Using PBEsol in GPAW 26.7.0, I vary the pressure until the volume per atom of HgCdTe2 (P-4m2) is 33.396 Å³ to within 0.100 Å³. I can only run the calculations at 0, 1, 2, 3 and 4 GPa.

I started at 0 GPa and got 34.196 Å³. Result is too high. From physics, pressure lowers the volume per atom. Next I ran 1 GPa, and it gave 33.427 Å³. Close enough to 33.396 Å³. Search done.